The shear strain between [11-20] and [0001] needed for a given band gap of Al3As2P (P3m1)

This section finds the shear strain between [11-20] and [0001] at which the band gap of Al3As2P (P3m1) comes to 1.308 eV, within 0.009 eV, using calculations with PBE in GPAW 26.7.0. Calculations are available only at 0, +1.5, +3 and +4.5 %.

At 0 %, the first calculation gives 1.422 eV. The search began at the end of the range of settings, where the result came out too high. This leaves settings on one side only. With +1.5 % the calculation gives 1.375 eV. By a linear estimate from the last two runs, the target lies at about +3.6 %. The closest setting that can be used is +3 %, and it gives 1.309 eV. The target is reached within the tolerance, and the search finishes here.